For MgAl2O4 (spinel) I wanted the share of Al replaced by Ga at which the Debye temperature reaches 669.9 K, within 10.0 K. I searched for it with r2SCAN calculations in VASP. The settings are limited to 0, 25, 50, 75 and 100 %, so any run has to use one of them.

The first run, at 100 %, gave 622.3 K. My first run used a setting at one end of the available range, and its value was already too low. That left only the settings on one side, so I ran 50 % next, which gave 720.3 K. Drawing a straight line through the last two results, I expected the target near 76 %. The closest setting I could use was 75 %, which gave 665.6 K. Since this lies within the tolerance, no further runs were needed. The search took three runs in total.

The runs described above appear in the table below, earliest first.

| share replaced (%) | elastic Debye temperature (K) |
|---|---|
| 100 | 622.3 |
| 50 | 720.3 |
| 75 | 665.6 |